The task is to find, among 9 crystals of space group Cmmm, a crystal with a formation energy of -2.75 eV/atom, within 0.05 eV/atom. Candidates are calculated one at a time with PW91 in GPAW.

The candidates and their known mean atomic mass are as follows.

```
candidate,mean atomic mass (u)
HfSiO4,45.10
SiGeO4,27.45
TiSiO4,23.32
SnSiO4,35.13
Na2YTe2F,68.18
ZrSiO4,30.55
HfSnO4,60.20
HfGeO4,52.52
Na2ScTe2F,60.86
```

In earlier results for crystals of space group Cmmm, the formation energy is mostly higher when the mean atomic mass is higher. This relation is used to select the next candidate.

Candidate 1 is SnSiO4, and the result is -2.01 eV/atom. Too high. Moving to a lower mean atomic mass, the next candidate is TiSiO4 (23.32 u), with a result of -2.77 eV/atom. The result agrees with the target of -2.75 eV/atom within the tolerance. The search ends with this crystal.